## Log: screening crystals of space group R-3m by density of states near the Fermi level

I am searching 8 crystals of space group R-3m for a density of states near the Fermi level of 2.24 states/eV per atom, within 0.02 states/eV per atom, calculating one candidate at a time with SG4 in VASP.

Listing the mean nearest-neighbour distance of each candidate, taken from calculations done before:

```
candidate  mean nearest-neighbour distance (Å)
TaGaO2                                    2.14
ScHfN2                                    2.23
Pd                                        2.73
CoPtO2                                    1.91
NbGaO2                                    2.12
VGaO2                                     2.00
CoPdO2                                    1.91
ScTiN2                                    2.14
```

I go by a trend among crystals of space group R-3m: a larger mean nearest-neighbour distance usually comes with a higher density of states near the Fermi level.

For CoPdO2, the first candidate, the result is 0.19 states/eV per atom.

To bring the value up I chose Pd, whose mean nearest-neighbour distance of 2.73 Å is larger. Its result is 2.25 states/eV per atom.

This is within tolerance, so the search ends here after two runs.